Using HSE06 in VASP 6.6.1, we calculate the band gap of 10 crystals that contain hafnium one by one until a value of 6.157 eV, within 0.200 eV, is found. Before these calculations, the structures were relaxed with a different method, PBEsol.

As a guide, the following table lists the known mean atomic mass of each candidate.

| candidate | mean atomic mass (u) |
|---|---|
| HfVSe4 (Cmmm) | 90.89 |
| HfW3O8 (P2/m) | 71.50 |
| BaHfN2 (R3m) | 85.96 |
| HfSi2N4 (R3m) | 41.53 |
| Hf4SeS7 (R3m) | 84.78 |
| BaHfAl2O6 (R32) | 46.58 |
| Hf2VN3 (P2/m) | 74.99 |
| ZrHfGe2O8 (I-4m2) | 45.25 |
| HfSiGeO6 (P2) | 41.69 |
| CaHf2PbO6 (P4/mmm) | 70.03 |

For crystals that contain hafnium, earlier results indicate that the band gap is mostly smaller where the mean atomic mass is higher. The choice of candidates follows this trend. The first candidate is HfVSe4. Its band gap is 0.000 eV. Since the value is too low, we choose HfSiGeO6, which has a lower mean atomic mass of 41.69 u. The calculation yields 6.219 eV. Since the result falls within the tolerance, the search ends with this crystal.